At which strain along a shortest lattice vector under uniaxial stress does the band gap of GaInS2 (single layer) reach 3.14 eV, within 0.01 eV? Calculations with GLLB-SC in GPAW 26.7.0 answer this. The crystal structures had been relaxed with PBE before these calculations. Calculations can be run at -0.5, 0, +0.5 and +1 % only.

Starting at +1 % gives 3.09 eV. The result of the first run, made at an end of the range, is too low. Only settings on one side are left, and 0 % comes next, giving 3.19 eV. Taking the last two runs as a straight line, the target falls at about +0.50 %. The closest setting available, +0.5 %, yields 3.14 eV. That is close enough to the target, so the search stops here.